We look for the strain along [11-20] under uniaxial stress that gives GaIn3As3P (R3m) a volume per atom of 26.425 Å³, within 0.030 Å³, using PBEsol calculations in VASP. Keep in mind that calculations are possible at -3, -1.5, 0, +1.5 and +3 % only.

We start at 0 % and obtain 26.171 Å³. So far the result is too low, and it is known that stretching a crystal usually gives it more volume. The search therefore continues with +1.5 % and obtains 26.336 Å³. Taking a straight line through the last two points, the target falls at about +2.3 %. Running at the nearest setting, +3 %, gives 26.496 Å³. No setting meets the tolerance. The target of 26.425 Å³ lies between the results for +1.5 % and +3 %, two neighbouring settings, but neither is close enough. The closer one is +3 %, with 26.496 Å³. A straight line between the two results reaches 26.425 Å³ at about +2.3 %.